Calculations with PBEsol, performed in VASP 6.6.1, are used to locate the biaxial strain in its plane at which BiSb3Te6 (single layer) has an ionisation energy of 5.056 eV, within 0.004 eV. Within this study, a crystal can be computed at 0, +0.5, +1 and +1.5 % only.

An initial run is made at +1 %, and it gives 5.117 eV.

The value exceeds the target. Since one point alone gives no direction, a further run follows at +0.5 %, yielding 5.087 eV.

On a linear estimate from the last two runs, the target lies near -0.02 %. The nearest setting on offer is 0 %, with a result of 5.057 eV.

With this result inside the tolerance, the search is complete after three runs.